Using GPAW 26.7.0 with HSE06@PBE, the electron affinity is calculated for candidates from 11 films with (010) faces that contain oxygen, one at a time, until one reaches 4.260 eV within 0.200 eV. The geometries used here are not relaxed with the same method as the properties. They come from an earlier relaxation with PBEsol.

The candidates and their band gap, as obtained in earlier calculations, are tabulated below.

\begin{tabular}{lrrr}
\hline
candidate & crystal structure & film & band gap (eV) \\
\hline
ZrO2(010) & Pca2\_1 & 15.2 Å & 5.2 \\
Li4TaAlO6(010) & Amm2 & 5.2 Å & 5.2 \\
TaNO(010) & P2\_1/c & 5.0 Å & 1.7 \\
GaHO2(010) & Pnma & 6.0 Å & 4.7 \\
Pt2GeCO2(010) & Pc & 10.8 Å & 0.9 \\
SiGeN2O(010) & Cc & 5.6 Å & 3.4 \\
Sn3PbO8(010) & Cmmm & 10.3 Å & 1.4 \\
GaBSO2(010) & Ima2 & 18.0 Å & 2.2 \\
KIO3(010) & P2\_1/m & 9.6 Å & 4.6 \\
Al2SiGeO7(010) & Cm & 3.9 Å & 3.0 \\
LaYO3(010) & C2/m & 3.8 Å & 4.2 \\
\hline
\end{tabular}

For films with (010) faces that contain oxygen, previous results indicate that the electron affinity is mostly smaller where the band gap is larger, and the search makes use of this.

1. The first candidate is KIO3(010), whose electron affinity comes out at 2.672 eV.
2. This is too low, so a crystal with a smaller band gap comes next: Al2SiGeO7(010), whose band gap is 3.0 eV. It gives 4.136 eV.

This is the crystal that was sought, and the search ends here.